Dependence of the mean nearest-neighbour distance of Si2GeC2 (R3m) on biaxial strain in the (0001) plane

At which biaxial strain in the (0001) plane does Si2GeC2 (R3m) attain a mean nearest-neighbour distance of 1.955 Å, to within 0.001 Å? This was determined from PET-MAD-S 1.6 calculations performed with UPET. Calculations are available only at the following settings: -0.8, 0, +0.8 and +1.6 %.

At +0.8 %, the calculation gives 1.962 Å.

It is known that stretching a crystal usually moves its atoms apart. As the value so far was too high, the search moved to 0 %, where the result was 1.959 Å.

A linear estimate from the last two results places the target near −1.07 %. At the closest available setting, −0.8 %, we obtain 1.955 Å.

This agrees with the target of 1.955 Å within the tolerance, and the search ends after three runs.